# Selecting from crystals of three elements by mean nearest-neighbour distance

This search looks for a crystal with a mean nearest-neighbour distance of 2.414 Å, within 0.020 Å, among 9 crystals of three elements. The mean nearest-neighbour distance is calculated with r2SCAN+rVV10 in VASP, one candidate at a time.

The search uses the known mean atomic mass of each candidate, given below.

```
candidate	structure	mean atomic mass (u)
K4CdAs2	R-3m	60
Ge2SeS	Pmn2_1	64
Ti4GeC3	P-43m	38
Mg2TeSe	P-4m2	64
Hf2TeS3	P3m1	97
LaSc3N4	P-43m	41
AlBP2	P-6m2	25
NbWS4	Cm	67
Ni7PtSi8	Cm	52
```

Earlier results cover crystals of three elements. They show that a higher mean atomic mass mostly comes with a larger mean nearest-neighbour distance. The workflow uses this to pick candidates.

The search begins with Hf2TeS3, which gives a mean nearest-neighbour distance of 2.611 Å. This result is too high. The next candidate therefore has a lower mean atomic mass. It is NbWS4, with a mean atomic mass of 67 u. Its result is 2.420 Å. Its result matches the target of 2.414 Å within the tolerance. This crystal is the one sought.